We want to find the biaxial strain in the (010) plane at which Ge4Sn3Te7 (C2/m) has a volume per atom of 30.9 Å³, give or take 0.1 Å³. To find it, we run PBE in VASP. Runs exist for -3, -1.5, 0, +1.5 and +3 %. Those are the only settings we can pick from.

The first run, at -3 %, gives 28.3 Å³.

The value so far is too low. We know that stretching a crystal usually gives it more volume, so the next setting should lie on the side that corrects this. That points to 0 %, which gives 29.6 Å³.

A straight line through the last two results hits the target at roughly +3.0 %. The nearest setting to that is +3 %, which gives 30.9 Å³.

This is close enough to the target of 30.9 Å³, and we can stop.